## Shear strain between [100] and [001] as a control on the mean nearest-neighbour distance of MnFeNiPd (P4mm)

The question here concerns MnFeNiPd (P4mm): for what shear strain between [100] and [001] is its mean nearest-neighbour distance equal to 2.5224 Å, within 0.0010 Å? I address it with PBEsol, as implemented in VASP. Calculations are available only at the following settings: 0, +1.12, +2.25 and +3.38 %.

The first run, at +3.38 %, gives 2.4946 Å. I began at one end of the range of settings, and the result there was too low. All remaining candidates lie on the opposite side, so the second run uses +1.12 %. It gives 2.5131 Å. From the last two runs, a linear estimate puts the target at roughly 0.0 %. At 0 %, the nearest available setting, the result is 2.5221 Å. The result falls within the tolerance, and three runs were enough to reach it.